Our goal is a band gap of 0.898 eV, within 0.080 eV, among 12 crystals that contain tellurium. We compute the band gap of one candidate after another with HSE06@PBE in GPAW. Before these calculations, we relax the crystal structures with r2SCAN. Below we list the mean atomic mass of the candidates, known beforehand.

```
candidate	structure	mean atomic mass (u)
ZnTeO4	P2/c	42.83
Cd2HgTe2S	Imm2	118.78
SrGeTeS6	P312	53.36
MoTeO6	P4/mbm	39.94
Ge2Sb2Te4Se	Cm	108.68
Cd2TeS	Cm	96.12
MgTe	P6_422	75.95
MgZnCdTeSe2	Cmc2_1	81.27
Zn3CdTeSeS2	Cm	72.41
Cs2TeICl5	I4mm	77.51
Zn4TeSe2S	P-42m	72.39
LiBiTeO6	Imma	48.83
```

For crystals that contain tellurium, earlier results link a higher mean atomic mass to a smaller band gap in most cases. We let this steer the search.

We begin the search with MgZnCdTeSe2 and obtain 1.914 eV.

The value is too high. Next comes Cd2HgTe2S, whose mean atomic mass of 118.78 u is higher, and it gives 0.787 eV.

We fit a straight line to the last two results and read off a mean atomic mass of about 115.09 u. Next is Ge2Sb2Te4Se, whose mean atomic mass of 108.68 u is closest. It gives 0.440 eV.

Ge2Sb2Te4Se goes the wrong way. The rule of thumb fails here, and other factors besides the mean atomic mass matter. Since the value lies below the target, we move to a lower mean atomic mass and take Cd2TeS, at 96.12 u. It yields 0.844 eV.

This crystal meets the requirement, and we end the search.